Among 15 crystals of space group I4/mmm, we seek one whose density is 5.3 g/cm³, within 0.5 g/cm³. Calculations with PBE in VASP check the candidates one at a time.

Here are the candidates with their mean atomic mass, which is already known.

| candidate | mean atomic mass (u) |
|---|---|
| Sc4GaN5 | 32.0 |
| CrCd2O4 | 48.7 |
| NdPd2As2 | 101.4 |
| NiCu2 | 61.9 |
| K4TaBiSb2O12 | 49.1 |
| Ni5Cu3 | 60.5 |
| HfCr2CN2 | 53.8 |
| PrCo2Si2 | 63.0 |
| Ba3V2O7 | 52.2 |
| CuIr2 | 149.3 |
| Cu3Pt2 | 116.2 |
| YCo2B2 | 45.7 |
| LaRu2P2 | 80.6 |
| NbW6 | 170.8 |
| CoCu2 | 62.0 |

For crystals of space group I4/mmm, earlier results point one way. When the mean atomic mass is higher, the density is mostly higher too. That helps decide which candidate to try.

1. First up is CuIr2, with a density of 17.8 g/cm³.
2. To bring the value down, we need a lower mean atomic mass. Sc4GaN5 has 32.0 u and gives 4.7 g/cm³.
3. A linear estimate puts the ideal mean atomic mass at about 37.4 u. Among those left, YCo2B2 is nearest with 45.7 u. It gives 6.4 g/cm³.

The search has not found the crystal it was after. Its mean atomic mass should be between 32.0 u and 45.7 u, judging by the results so far and by the rule that steered the search. None of the candidates not yet tried lies there. The nearest result was for Sc4GaN5, at 4.7 g/cm³.